**Setting the mean nearest-neighbour distance of Ag2Ru (antifluorite) by thickness of a film with (111) faces**

At which thickness of a film with (111) faces does the mean nearest-neighbour distance of Ag2Ru (antifluorite) come to 2.6493 Å, within 0.0020 Å? Calculations with PBE in GPAW answer this. Runs are available only at the following settings: 3.6, 7.2, 10.8 and 14.4 Å.

The search starts at 10.8 Å, which gives 2.6691 Å.

Since the result exceeds the target and a single point gives no direction, a probe at 3.6 Å follows. It returns 2.6291 Å.

Results at 3.6 Å and 10.8 Å bracket the target. The next run is at 7.2 Å, which lies between them, and gives 2.6483 Å.

This satisfies the tolerance, so no further runs are needed. Total: three runs.